The aim is to find, among 12 crystals that contain carbon, a crystal whose transverse speed of sound comes to 5.35 km/s within 0.10 km/s. The transverse speed of sound of one candidate at a time is calculated with PET-MAD-S 1.6 in UPET 0.3.1.

The known mean atomic masses of the candidates are given in the table that follows.

```
candidate           mean atomic mass (u)
TiNbCN (I-4m2)                        42
ZrHf2C2N (P3m1)                       81
K4GeCS6 (P-62m)                       36
TiTa2NbC4 (P2/m)                      69
ZrHf2C2N (I4mm)                       81
Ta2C (CdI2 type)                     125
Si9GePb2C12 (P3m1)                    37
Si3C (P-4m2)                          24
Ta2VC3 (Immm)                         75
Zr5C2N3 (R-3m)                        52
HfC (NiAs type)                       95
Si7SnC8 (Pm)                          26
```

Earlier results for crystals that contain carbon show that those with a higher mean atomic mass mostly have a lower transverse speed of sound, and this guided the choice of candidates.

1. The first candidate is Ta2VC3, which gives 3.66 km/s.
2. That result is too low, so the next candidate is a crystal with a lower mean atomic mass: K4GeCS6, whose mean atomic mass is 36 u. It gives 1.89 km/s.
3. With K4GeCS6, the result moved the wrong way despite the rule of thumb, so other factors besides the mean atomic mass play a part. The search is continued. To bring the value up, the search turns to Si3C, which has a lower mean atomic mass of 24 u. Its result is 5.33 km/s.

That result matches the target of 5.35 km/s, so this crystal is the one that was sought.